This search aims to find which of 10 films with (010) faces reaches an ionisation energy of 4.83 eV, to within 0.07 eV. The calculations use PBE in Quantum ESPRESSO, one crystal after another. What earlier calculations tell us about the band gap of the candidates is summarised in this table.

```
candidate        crystal structure                     film  band gap (eV)
Mg3ZnO4(010)                  C2/m                    6.0 Å            1.5
ScAl2GaN4(010)                  Cm                    8.1 Å            2.2
Cd3HgSe2S2(010)                 Cm                    4.3 Å            2.0
Sc2AlN3(010)                  Immm                    4.5 Å            1.1
HfO2(010)                   Pca2_1                    5.1 Å            3.5
Ca4AsPI2(010)                 C2/m                    4.4 Å            1.6
Pb6Se5S(010)                  C2/m                   19.7 Å            0.4
LiPbIO(010)                   C2/m                    6.1 Å            2.8
AlGaCu2O4(010)                C2/m                    5.9 Å            1.0
Al2InAsP2(010)                   –  12 Å, As at the surface            1.0
```

Earlier results for films with (010) faces offer a useful guide: among them, a larger band gap mostly goes with a higher ionisation energy. That pattern shapes the choice of which candidate to try.

The first candidate is HfO2(010), and its ionisation energy comes out at 7.18 eV. Being too high, the result points towards a smaller band gap, so Mg3ZnO4(010) is tried next. Its band gap is 1.5 eV, and it yields 4.85 eV. The result sits close enough to the target to settle the matter, and the search ends with this crystal after two runs.